Poisson's ratio of TiSiC2 (P-4m2) as a function of biaxial strain in the (110) plane

Problem: find the biaxial strain in the (110) plane for which the Poisson's ratio of TiSiC2 (P-4m2) equals 0.337 within a tolerance of 0.001. Calculations use PBEsol in Quantum ESPRESSO. Consider only -3, -2, -1 and 0 %, since runs at any other setting are not possible here.

At 0 %, the calculation yields 0.333. The first value is too low, and it was obtained at an end of the range. Only one direction is left. Setting -2 % gives 0.345. Drawing a straight line through the last two results puts the target near -0.7 %. The closest setting available is -1 %. It gives 0.337. This lies within the tolerance, and the search ends.